Searching crystals that contain manganese for a chosen density

There are 9 crystals that contain manganese to choose from. We want one whose density is 4.22 g/cm³, to within 0.10 g/cm³. The density is calculated for each candidate in turn, with SIESTA at the LDA level.

Known values of mean atomic mass for the candidates:

<table>
<tr><th>candidate</th><th>mean atomic mass (u)</th></tr>
<tr><td>VMnBi2Br2 (Pm)</td><td>113.9</td></tr>
<tr><td>MnSi (NiAs type)</td><td>41.5</td></tr>
<tr><td>MnNiO3 (R-3)</td><td>32.3</td></tr>
<tr><td>MnSi2 (P4/mmm)</td><td>37.0</td></tr>
<tr><td>MnNi (CsCl type)</td><td>56.8</td></tr>
<tr><td>MnS (P4/nmm)</td><td>43.5</td></tr>
<tr><td>MnBi2Te4 (R-3m)</td><td>140.5</td></tr>
<tr><td>V2MnCrO7 (C2)</td><td>29.2</td></tr>
<tr><td>MnPdTe2Se2 (P2/m)</td><td>95.8</td></tr>
</table>

We pick candidates using earlier results for crystals that contain manganese. In that group, mean atomic masses and densities mostly rise together. The search begins with MnSi2, which gives 4.82 g/cm³. The result is above the target. The next candidate should have a lower mean atomic mass. We take V2MnCrO7, whose mean atomic mass is 29.2 u, and get 4.28 g/cm³. This crystal meets the target of 4.22 g/cm³ within the tolerance. We stop here, after two runs.